Which thickness of a hydrogen-capped film with (110) faces gives SiSn (zinc blende) a minimum direct gap of 1.750 eV? A deviation of up to 0.020 eV is accepted. The minimum direct gap is calculated with LAK in VASP. Before these calculations, each structure was relaxed with PBEsol. Runs are possible only at 6.4, 8.5, 10.6 and 12.7 Å.

A first calculation at 10.6 Å gives 1.616 eV. The value is too low, and one point gives no direction. A second run at 8.5 Å gives 1.745 eV. The target is 1.750 eV, and this result lies within the tolerance. We stop here.